Finding a target formation energy among crystals of space group P6_3/mcm that contain silicon

Among 9 crystals of space group P6_3/mcm that contain silicon, we look for a formation energy of −0.50 eV/atom, within 0.01 eV/atom. Calculations with PBE in VASP test the candidates one after another. The volume per atom of every candidate is known from earlier calculations. Here they are.

| candidate | volume per atom (Å³) |
|---|---|
| Cr5Si3B | 11.1 |
| Nb5Si3 | 16.3 |
| Ti3V2Si3 | 14.4 |
| Sc3V2Si3 | 16.4 |
| Zr3Mo2Si3 | 17.1 |
| V5Si3 | 13.3 |
| Zr3Ta2Si3 | 17.9 |
| Fe5Si3 | 11.4 |
| V5Si3B | 12.1 |

Earlier results for crystals of space group P6_3/mcm that contain silicon show a trend. Those with a larger volume per atom mostly have a lower formation energy. This guides the choice. We start with Ti3V2Si3. The result is −0.75 eV/atom. Below target, so the search turns to a smaller volume per atom. Cr5Si3B has 11.1 Å³ and gives −0.33 eV/atom. Next comes a linear estimate: a volume per atom of about 12.4 Å³. That points to V5Si3B, whose volume per atom is 12.1 Å³. It gives −0.64 eV/atom. A straight line through the last two results puts the target at a volume per atom of about 11.6 Å³. Of those left, Fe5Si3 comes nearest, at 11.4 Å³. It gives −0.38 eV/atom. After four runs, no match has turned up. The guiding rule, together with these results, places the wanted volume per atom between 11.4 Å³ and 12.1 Å³. No candidate left to try lies inside that window. Of all the crystals computed, Fe5Si3 came nearest, with −0.38 eV/atom.